# Ti3O (P312): setting the volume per atom by biaxial strain in the (0001) plane

Goal: find the biaxial strain in the (0001) plane at which the volume per atom of Ti3O (P312) reaches 13.193 Å³, within 0.040 Å³. Calculations with PBEsol in Quantum ESPRESSO are used to answer this. Runs can be done at -2, -1, 0, +1 and +2 % only.

Starting point −1 % yields 13.026 Å³. With the value too low and the fact that stretching a crystal usually gives it more volume, +1 % is the next setting to run. It yields 13.404 Å³. The target should fall at about −0.1 %, going by a straight line through the last two runs. 0 % is the nearest available choice and gives 13.213 Å³. That is within tolerance, so the search stops here.